How the pressure controls the lattice parameter a of Hf2WSiO8 (Pm)

The task is to find the pressure at which Hf2WSiO8 (Pm) has a lattice parameter a of 4.6846 Å, to within 0.0010 Å, using calculations with PBEsol in VASP. For this task, the runs have been set up at 0, 1.5, 3 and 4.5 GPa and at no other settings.

We begin with a run at 3 GPa, which gives 4.6766 Å. Since the value is too low and pressure usually shortens the lattice parameters, there is no need to test settings on the other side. The next run, at 1.5 GPa, produces 4.6840 Å. This result is within the tolerance, which completes the search.